We have 12 films that contain thallium and want one with an ionisation energy of 5.04 eV, give or take 0.05 eV. Each candidate gets its own PBEsol calculation in VASP 6.6.1.

Earlier calculations already give the band gap of each candidate, listed below.

```
candidate             crystal structure                     film  band gap (eV)
Tl3IBr2(11-20)                    P-6m2                    4.5 Å            2.6
GaTlAsP(11-20)                      R3m                    6.2 Å            0.4
In2Tl3I5(110)                         –  15 Å, In at the surface            0.9
InTlS2(11-20)                      R-3m                    5.8 Å            0.9
CsTlP2S6(100)                      Imm2                   14.2 Å            1.7
ScTlSe2(11-20)                     R-3m                    5.9 Å            0.6
CsTl2I3(110)                          –  10 Å, Tl at the surface            1.8
TlAgSe2(11-20)                      R3m                    6.5 Å            0.2
BaTlSiH(11-20)                     P3m1                    9.0 Å            0.4
Tl2BrCl(11-20)                     R-3m                    6.8 Å            1.7
Lu2Tl5Bi3Te10(11-20)                  –  11 Å, Lu at the surface            0.4
NaTlF2(11-20)                      R-3m                    3.5 Å            4.2
```

Among films that contain thallium, a larger band gap mostly goes with a higher ionisation energy, according to earlier results. The search uses this to pick its next candidate.

The first candidate is BaTlSiH(11-20), and its ionisation energy comes out at 3.78 eV. Too low. We turn to CsTl2I3(110), whose band gap is larger at 1.8 eV, and obtain 5.69 eV. Since the value lies above the target, we choose ScTlSe2(11-20) for its smaller band gap, 0.6 eV. Its result is 4.44 eV. That is too low, so we pick a crystal with a larger band gap: Tl2BrCl(11-20), with 1.7 eV. It gives 5.21 eV. To bring the value down, we try In2Tl3I5(110), with a band gap of 0.9 eV, which is smaller. It returns 5.04 eV. With 5.04 eV, In2Tl3I5(110) hits the target of 5.04 eV. The search takes five runs.